# The volume per atom across crystals of space group Cc: finding a match to a target

Here the search runs over 11 crystals of space group Cc, seeking a volume per atom of 21.3 Å³ within 0.7 Å³. We compute one candidate at a time, with PET-MAD-S 1.6 in UPET. As a guide, the following table lists the mean atomic mass of each candidate, which is known beforehand.

| candidate | mean atomic mass (u) |
|---|---|
| GaAl3N4 | 25.8 |
| Al3As2P | 43.6 |
| Nb2AsP | 72.9 |
| HfSi3Ge2N8 | 37.1 |
| GaInTeS2 | 75.3 |
| RbCdH2I3O | 74.6 |
| Ga2S3 | 47.1 |
| Li2GeSeS2 | 38.3 |
| GaIn2AsP2 | 72.7 |
| Si2Ge3Sn | 65.5 |
| SnSiO4 | 35.1 |

In earlier results for crystals of space group Cc, candidates with a higher mean atomic mass have mostly had a larger volume per atom, which points the search in a useful direction.

For the first candidate, GaAl3N4, the calculation gives 10.7 Å³.

The value is below the target, so we turn to a crystal with a higher mean atomic mass. For Si2Ge3Sn, at 65.5 u, the result is 23.6 Å³.

Too high. The next candidate, Ga2S3, has a lower mean atomic mass (47.1 u) and gives 21.9 Å³.

The search is therefore over: this crystal meets the requirement.